## The maximum atomic spin moment of MnAl2Co (P4/mmm) as a function of biaxial strain in the (110) plane

Calculations with PBEsol, done in the unnamed code, are used to find the biaxial strain in the (110) plane at which the maximum atomic spin moment of MnAl2Co (P4/mmm) comes to 1.621 μB, within a tolerance of 0.010 μB. For reference, the available settings are -2.4, -1.2, 0, +1.2 and +2.4 %, and no others.

The first run, at 0 %, gives 1.546 μB.

The value is below the target, and a single run cannot tell the direction, so we try +2.4 % next. The result is 1.667 μB.

From the last two runs, a linear estimate gives roughly +1.5 %. The next run is at +1.2 %, the nearest available setting, with a result of 1.595 μB.

The search ends without a match. The target of 1.621 μB lies between the results for +1.2 % and +2.4 %, two neighbouring settings, but neither is within the tolerance. The closest is +1.2 %, with 1.595 μB. A straight line between the two results reaches the target at about +1.6 %.